## Adjusting shear strain ε_xz to reach a target energy above the undeformed crystal in TiAl (P4/mmm)

This entry records a search for the shear strain ε_xz at which TiAl (P4/mmm) has an energy above the undeformed crystal of 5.0 meV/atom, to within 0.5 meV/atom. All runs use r2SCAN in the unnamed code. The accessible settings are limited to +0.29, +0.57, +0.86, +1.14, +1.43, +1.71 and +2 %, and the answer is therefore confined to these values.

The first run, at +2 %, gave 9.9 meV/atom.

The present result is too high, and because the energy rises as the crystal is deformed further, the appropriate side of the range is clear. The next run, at +1.71 %, returned 7.3 meV/atom.

Since the last step did not go far enough, +1.43 % was tried next. The result was 5.1 meV/atom.

The result agrees with the target of 5.0 meV/atom within the tolerance, so no further runs are needed. The search took three runs.